Searching crystals of space group Cm for a chosen volume per atom

Using PBEsol in Quantum ESPRESSO 7.5, we calculate the volume per atom of 14 crystals of space group Cm one at a time until one reaches 32.7 Å³, within 0.8 Å³.

We start from the mean atomic mass of the candidates, which is known and listed here.

| candidate | mean atomic mass (u) |
|---|---|
| Ga3Sb3As4P2 | 78 |
| Si7C | 26 |
| MgZnHg3Te5 | 133 |
| Al2GaSb2P | 66 |
| ScAlGa2O6 | 31 |
| Zn4TeSeS2 | 67 |
| HfTi3ZnAu | 97 |
| AlGa3O6 | 33 |
| MgTaVO6 | 39 |
| Al5InN6 | 28 |
| Zr2Hf4CN5 | 82 |
| Ga6AsP5 | 54 |
| Zn2Cd4Te3Se3 | 100 |
| In3B3AsN5 | 43 |

For crystals of space group Cm, earlier results indicate that the volume per atom is mostly larger where the mean atomic mass is higher. This relation helps in choosing which candidate to try.

The first candidate is Si7C, and its volume per atom comes out as 17.2 Å³. That falls short of the target, which points to a higher mean atomic mass. The next candidate is HfTi3ZnAu (97 u), and it yields 17.0 Å³. Contrary to the expected tendency, HfTi3ZnAu lies further from the target. The mean atomic mass alone does not decide the outcome, and we continue. Being below the target, this result leads us to MgZnHg3Te5, which has a higher mean atomic mass of 133 u. The calculation returns 33.0 Å³. Since this result falls within the tolerance, this is the crystal that was sought, found after three runs.